Finding a crystal of the desired Young's modulus among crystals of space group P-3m1 that contain oxygen

The question was which of 9 crystals of space group P-3m1 that contain oxygen had a Young's modulus of 211.87 GPa, within 6.00 GPa. The Young's modulus was calculated with MACE-MPA-0 in MACE 0.3.16, one candidate at a time.

Earlier calculations had already given the formation energy for every candidate. These values are collected below.

```
candidate   formation energy (eV/atom)
HfNb2O6                        −2.8411
Ba3ZrNb2O9                     −3.0510
YInCu2O4                       −1.8804
ScInCu2O4                      −1.8949
Ba3ZrTi2O9                     −3.2712
MgCu2SiO4                      −1.5218
BaAu2SnO4                      −1.1154
Zr2NbO6                        −3.1172
Na3TaNb2O9                     −2.6377
```

The selection was guided by earlier results for crystals of space group P-3m1 that contain oxygen, in which the Young's modulus was mostly lower where the formation energy was higher. The first crystal calculated was Ba3ZrTi2O9. Its Young's modulus came out at 233.38 GPa. The value lay above the target. The next candidate therefore had a higher formation energy: Zr2NbO6, with −3.1172 eV/atom, which gave 232.76 GPa. This was too high, so a crystal with a higher formation energy was taken next: HfNb2O6, whose formation energy was −2.8411 eV/atom. It gave 215.88 GPa. The crystal HfNb2O6 met the target with 215.88 GPa, after three runs.